# Which strain along [11-20] under uniaxial stress sets the mean nearest-neighbour distance of ScGaIn2O6 (R3) to a given value

The aim is the strain along [11-20] under uniaxial stress at which ScGaIn2O6 (R3) has a mean nearest-neighbour distance of 2.030 Å (tolerance 0.001 Å). Runs were done with MACE-MPA-0+D3(BJ) in MACE. There are no runs outside -2.4, -1.6, -0.8 and 0 %, so intermediate settings cannot be checked.

I began at 0 % and got 2.038 Å. The value so far is too high. Since stretching a crystal usually moves its atoms apart, the next setting to try is −1.6 %, which gives 2.030 Å. That is within the tolerance of the target, so the search stops here after two runs.